To find the strain along [0001] under uniaxial stress that gives FeB2 (P6/mmm) a transverse strain of −0.7 % within 0.1 %, I ran CHGNet 0.3.0 calculations in the chgnet package. Runs are possible only at -2.4, -1.2, +1.2 and +2.4 %.

The first setting is +1.2 %. The result is −0.3 %.

The value so far is too high. Since a crystal that is stretched in one direction usually shrinks across it, the next run was +2.4 %, which gave −0.7 %.

The result is within the tolerance. The search is finished after two runs.